For SiGe (zinc blende), the share of Si replaced by Sn is sought at which the volume per atom equals 25.3 Å³ within a tolerance of 0.4 Å³. The calculations are done with PBE in VASP 6.6.1. Runs are possible at 0, 25, 50, 75 and 100 %, and at no intermediate or other setting.

The search begins at 0 %, where the result is 21.9 Å³.

The first run, at the extreme setting, gave a value that was too low, which leaves only one direction open. The run at 50 % comes next and yields 25.6 Å³.

The target is thus met within the tolerance, and the search concludes after two runs.